Among 12 crystals that contain scandium, we looked for a heat capacity at 300 K of 20.0 J/(K·mol of atoms), within 0.3 J/(K·mol of atoms). The heat capacity at 300 K was computed with PBEsol in Quantum ESPRESSO 7.5 for one candidate at a time.

For each candidate, the volume per atom is known from earlier calculations, as shown in the following table.

```
candidate   structure  volume per atom (Å³)
ScVO4            Cmcm                 12.90
YScB4            Pmmm                 10.86
ScCu2Si2       I4/mmm                 14.21
Sc4Se3S         Pm-3m                 18.98
ScAl3      Cu3Au type                 16.83
NaScS2           R-3m                 19.66
ScS         rock salt                 17.01
MgScAu2       Heusler                 17.97
ScIn2N3         P-3m1                 12.04
YScN2             R3m                 15.98
ScAu        CsCl type                 18.86
NaScO2           R-3m                 11.60
```

The choice of candidates followed a trend from earlier results for crystals that contain scandium. In these, the volume per atom and the heat capacity at 300 K mostly rise together. For ScIn2N3, the first candidate, the heat capacity at 300 K is 20.8 J/(K·mol of atoms). The value is too high. The next candidate, YScB4, has a smaller volume per atom of 10.86 Å³ and gives 17.4 J/(K·mol of atoms). A straight line through the last two results puts the target at a volume per atom of about 11.76 Å³. Of the remaining candidates, NaScO2 comes nearest (11.60 Å³). It gives 20.5 J/(K·mol of atoms). The search ends here with no result. The volume per atom sought lies between 10.86 Å³ and 11.60 Å³, as follows from the computed values and the search rule. None of the uncomputed candidates falls in this window. The closest result remains that of NaScO2, at 20.5 J/(K·mol of atoms), against a target of 20.0 J/(K·mol of atoms).